Search among crystals that contain hafnium for a specified effective electron mass

We sought, among 8 crystals that contain hafnium, a crystal with an effective electron mass of 0.936 mₑ, within 0.020 mₑ. The effective electron mass was calculated for one candidate at a time with mBJ in VASP 6.6.1. All calculations used structures that had been relaxed beforehand with LDA.

The band gap of each candidate, as known from earlier calculations, is listed in the table below.

| candidate | band gap (eV) |
|---|---|
| Hf5SiN8 (I-4) | 2.615 |
| Hf2SiGeO8 (C2/m) | 3.552 |
| BaSrHf2O6 (Amm2) | 5.216 |
| HfGe3Sn4N8 (Pm) | 1.247 |
| SrCaHf2O6 (I-42m) | 5.852 |
| HfHg2Se4 (I-4) | 1.612 |
| Hf3GeSn4N8 (Pm) | 1.663 |
| Li2HfMoO6 (R-3) | 2.987 |

For crystals that contain hafnium, earlier calculations indicate that the effective electron mass is mostly larger where the band gap is larger. This relation informed the order in which candidates were examined.

We began with BaSrHf2O6, obtaining an effective electron mass of 0.541 mₑ.

Since the result is too low, a candidate with a larger band gap was selected, namely SrCaHf2O6 (5.852 eV), which gives 0.948 mₑ.

The search thus ends with this crystal, whose value agrees with the target of 0.936 mₑ within the tolerance.